**Finding a crystal of a chosen linear thermal expansion coefficient at 300 K among crystals of space group Pnma**

Sought: which of 12 crystals of space group Pnma has a linear thermal expansion coefficient at 300 K of 7.8 ×10⁻⁶/K, within 0.2 ×10⁻⁶/K. The linear thermal expansion coefficient at 300 K is calculated with PET-OMAD-S in UPET 0.3.1, one candidate at a time. Known bulk modulus of the candidates, from previous calculations:

| candidate | bulk modulus (GPa) |
|---|---|
| TiSi | 145.04 |
| TiCu | 129.67 |
| ZrNiSi | 160.27 |
| SrH2 | 38.61 |
| ZrPdSi | 155.80 |
| TiPtSi | 187.02 |
| HfPdSi | 165.20 |
| HfPtSi | 187.39 |
| TiCoSi | 177.91 |
| PdSi | 158.35 |
| TiB | 186.15 |
| TiPdSi | 166.11 |

The choice was guided by earlier results for crystals of space group Pnma: where the bulk modulus is higher, the linear thermal expansion coefficient at 300 K is mostly smaller. The first candidate is TiPdSi, with a linear thermal expansion coefficient at 300 K of 9.0 ×10⁻⁶/K. Since the last value exceeds the target, a candidate with a higher bulk modulus is chosen. TiCoSi (177.91 GPa) gives 7.9 ×10⁻⁶/K. With this, a crystal matching the target of 7.8 ×10⁻⁶/K is identified. The search ends here.